Screening crystals that contain gadolinium for a chosen volume per atom

This search covers 12 crystals that contain gadolinium. The target is a volume per atom of 20.24 Å³, within 0.30 Å³, and each candidate gets its own PBE+U run in VASP.

For all candidates, the mean atomic mass is known in advance:

| candidate | mean atomic mass (u) |
|---|---|
| Gd2Al2Fe12Co3 (R-3m) | 64.0 |
| Ca4GdB3O10 (Cm) | 28.3 |
| GdNi9Sn4 (I4/mcm) | 82.9 |
| GdAl3Pt2 (P6/mmm) | 104.7 |
| Gd2Au2Pb (P4/mbm) | 183.1 |
| Gd3Co6Sn5 (Immm) | 101.3 |
| Gd2IrSi3 (P6/mmm) | 98.5 |
| EuGd2S4 (I-42d) | 85.0 |
| Gd2Ga9Ru5 (I4/mmm) | 90.5 |
| Gd2WBC (P4_2/mnm) | 104.2 |
| GdMn6Ge6 (P6/mmm) | 71.0 |
| GdCoSi2Ge (Cmmm) | 69.0 |

Earlier results show a trend for crystals that contain gadolinium. A higher mean atomic mass usually comes with a larger volume per atom. We choose candidates with this in mind. We calculate GdNi9Sn4 first and get 15.20 Å³. Below target. GdAl3Pt2 has a higher mean atomic mass, 104.7 u, and gives 18.10 Å³. Too low. Next is Gd2Au2Pb, whose mean atomic mass is higher, at 183.1 u. The result is 25.25 Å³. No crystal was found. The wanted mean atomic mass should fall between 104.7 u and 183.1 u, going by the results and the rule behind the search. None of the remaining candidates falls there. GdAl3Pt2 came closest, with 18.10 Å³. The target was 20.24 Å³.